## Setting the volume per atom of GaAlN2 (P-4m2) through the choice of biaxial strain in the (001) plane

At which biaxial strain in the (001) plane does the volume per atom of GaAlN2 (P-4m2) come to 11.018 Å³, within 0.020 Å³? This is determined with PBE in VASP. Calculations are available only at -2, -1, 0, +1 and +2 %.

The first run, at -1 %, gives 11.088 Å³.
-2 % is chosen next because the value is too high and stretching a crystal usually gives it more volume. It gives 10.973 Å³.
The target of 11.018 Å³ falls between the results for -2 % and -1 %, two adjacent settings, and no available setting reaches it within tolerance. The closest run is -2 %, giving 10.973 Å³. Straight-line interpolation puts the target at roughly -1.6 %.